The task is to find the share of Si replaced by Ge at which the lattice parameter c of Pt2Si (I4/mmm) reaches 6.15 Å, within 0.02 Å. PET-OMat-S calculations in UPET 0.3.1 provide the answer. We can run calculations only at 0, 25, 50, 75 and 100 %.

A first calculation at 75 % returns 6.29 Å. That lies above the target. One run cannot show which way to move, so the next run goes to 50 % and gives 6.16 Å. That result meets the tolerance, and the search ends after two runs.